### Finding the strain along [100] under uniaxial stress that gives Hf3Nb3C2N4 (C2/m) a desired density

The question addressed here is at which strain along [100] under uniaxial stress the density of Hf3Nb3C2N4 (C2/m) reaches 10.850 g/cm³, within 0.005 g/cm³, and it is answered by r2SCAN calculations in VASP 6.6.1. Calculations are available only at -1, -0.5, 0, +0.5 and +1 %, so the answer can be given only in terms of these settings.

A first calculation at 0 % gives a value of 10.901 g/cm³. The value obtained so far is too high, and since stretching a crystal usually lowers its density, the next run was placed at +0.5 %, which gave 10.877 g/cm³. The last two runs, joined by a straight line, suggest that the target lies at about +1.06 %. The next run therefore uses +1 %, the nearest setting available, and gives 10.853 g/cm³. No further calculation is required, as this result already lies within the tolerance.